One candidate at a time, DD-r2SCANH calculations in VASP give the band gap of 12 crystals of two elements, until one reaches 3.8 eV within 0.2 eV. The crystal structures were relaxed beforehand with a different method, r2SCAN.

The known mean atomic mass of the candidates is as follows.

```
candidate	mean atomic mass (u)
HfO2 (Pbca)	70.2
SnO2 (rutile)	50.2
MgO2 (Pa-3)	18.8
GeS2 (I-42d)	45.6
CaC2 (P4_2/mnm)	21.4
BaO (NiAs type)	76.7
ZrO2 (P2_1/c)	41.1
GeO2 (Pbca)	34.9
TiO2 (Fd-3m)	26.6
SnS2 (I-42d)	60.9
SiO2 (P4_12_12)	20.0
InS (Pnnm)	73.4
```

The choice of candidate follows a trend from earlier results for crystals of two elements: where the mean atomic mass is higher, the band gap is mostly smaller. For SnS2, the first candidate, the result is 3.5 eV. Since the value is below the target, a crystal with a lower mean atomic mass is chosen next. This is SnO2, at 50.2 u, and it gives 3.7 eV. With this value inside the tolerance, the crystal is the one sought, and the workflow finishes after two runs.